Crystals of four elements: selection by formation energy

Among 13 crystals of four elements, a crystal is sought whose formation energy equals -2.3067 eV/atom, within 0.1000 eV/atom. Each candidate is calculated in turn with SevenNet-0+D3(BJ) in SevenNet.

Earlier calculations give the mean nearest-neighbour distance of each candidate, as listed below.

| candidate | structure | mean nearest-neighbour distance (Å) |
|---|---|---|
| CaZrAl2O6 | R32 | 1.94 |
| SrZrAl2O6 | R32 | 1.96 |
| Zr2HfSiO8 | C2/m | 1.92 |
| Na4SrTe2F2 | P4/mmm | 2.62 |
| Li6LaYP4 | P2/m | 2.54 |
| AlGaInP3 | Cm | 2.39 |
| MgZrTa2O8 | Cm | 1.96 |
| In4SiSnO10 | Amm2 | 1.98 |
| Ca2ScTaO6 | P4/mmm | 2.11 |
| KLaSn2O6 | P4/mmm | 2.19 |
| Zn5HgSe2S4 | Cm | 2.38 |
| Bi5SbTe5Se4 | P3m1 | 2.99 |
| CsLiBi2O6 | R32 | 2.23 |

Earlier results for crystals of four elements show that those with a larger mean nearest-neighbour distance mostly have a higher formation energy, and this guides the choice.

The search starts with Zr2HfSiO8, whose formation energy is found to be -3.1838 eV/atom.

Because the last result is too low, KLaSn2O6 is chosen next for its larger mean nearest-neighbour distance, 2.19 Å. It yields -2.2605 eV/atom.

This crystal is therefore the one sought, and the search ends.